### Biaxial strain in the (010) plane that gives TiTaSi4 (F222) the wanted mean nearest-neighbour distance

At which biaxial strain in the (010) plane does the mean nearest-neighbour distance of TiTaSi4 (F222) come to 2.581 Å? The answer is found by calculations with PBEsol in GPAW. A deviation of up to 0.005 Å is accepted. Calculations are restricted to the settings -2, -1, 0, +1 and +2 %.

Run one uses +1 %. It yields 2.560 Å.

The value so far is too low. Since stretching a crystal usually moves its atoms apart, the next setting is taken from the side this points to. That setting is +2 %. It gives 2.579 Å.

This meets the tolerance. The workflow ends the search.